For TiTaGe4 (F222), the biaxial strain in the (100) plane is adjusted until the volume per atom comes to 16.659 Å³, within 0.020 Å³. The volume per atom is calculated with PBE in SIESTA. Runs are available only at -0.5, 0, +0.5 and +1 %.

The first run, at 0 %, gives 16.539 Å³. The last result was too low. The next setting was chosen on the side indicated by a known effect. That effect is that stretching a crystal usually gives it more volume. With +1 %, the value is 16.774 Å³. A straight line through the last two results meets the target near +0.51 %. The run at +0.5 % gives 16.655 Å³. No further runs are needed. The tolerance is met.